A search for a set band gap across crystals of space group I4_1/amd

Among 10 crystals of space group I4_1/amd, we look for one whose band gap equals 3.5 eV within 0.2 eV. GPAW 26.7.0 calculates the band gap at the revPBE level for one candidate at a time. We relax all structures with PBE before these calculations. The mean atomic mass is known beforehand for each candidate:

```
candidate  mean atomic mass (u)
GaAlN2                     31.2
LuAlN2                     57.5
ZrSiO4                     30.6
VPbO4                      53.7
ZrTiO4                     33.8
HfO2                       70.2
NbO2                       41.6
TiO2                       26.6
YAlN2                      36.0
Mo2P                       74.3
```

Earlier results show a trend within crystals of space group I4_1/amd. A higher mean atomic mass mostly comes with a smaller band gap, which points to the next candidate. First, ZrSiO4 yields 4.6 eV. Above target. Next comes NbO2, with a higher mean atomic mass (41.6 u), and the result is 0.0 eV. A straight line through the last two results puts the target at a mean atomic mass of about 33.2 u. The closest remaining candidate is ZrTiO4, at 33.8 u, and it gives 3.4 eV. That result matches the target within the tolerance, and this crystal is the one the search looks for.